Among 13 crystals that contain antimony, a crystal with a mean nearest-neighbour distance of 2.408 Å is sought, within a tolerance of 0.020 Å. Each candidate is calculated in turn, with RPBE in VASP 6.6.1.

The following table gives the known mean atomic mass of each candidate.

| candidate | mean atomic mass (u) |
|---|---|
| AlGaSbN (P-6m2) | 58.1 |
| AgSbSe2 (P4/mmm) | 96.9 |
| Zn2CdSb2P4 (P-42m) | 67.8 |
| Al2SbP (R3m) | 51.7 |
| GaInSb2 (R3m) | 107.0 |
| NbGe2Sb (R3m) | 90.0 |
| GaSb (zinc blende) | 95.7 |
| RuSb2 (Pnnm) | 114.9 |
| Ag2AuSb (P3m1) | 133.6 |
| Zn3Sb2P4 (P-43m) | 62.6 |
| InSb (wurtzite) | 118.3 |
| Al2SbAs (R3m) | 62.7 |
| B2SbAs (R3m) | 54.6 |

Previous results for crystals that contain antimony point to a common tendency, namely that a higher mean atomic mass mostly accompanies a larger mean nearest-neighbour distance. This informs the choice.

First, InSb was calculated, giving 2.906 Å. The value lies above the target. The next calculation was for B2SbAs, which has a lower mean atomic mass (54.6 u), and the result was 2.148 Å. The straight line through the two latest results met the target at a mean atomic mass of about 76.4 u, and Zn2CdSb2P4, at 67.8 u, was the nearest candidate left. It gave 2.628 Å. Drawing a straight line through the previous two results pointed to a mean atomic mass of about 61.7 u. Among those left, Zn3Sb2P4 (62.6 u) was closest. Its result was 2.606 Å. Too high. Following the rule of thumb, AlGaSbN was chosen next for its lower mean atomic mass of 58.1 u, and it gave 2.411 Å. This identifies the crystal in question, and no further candidates were examined.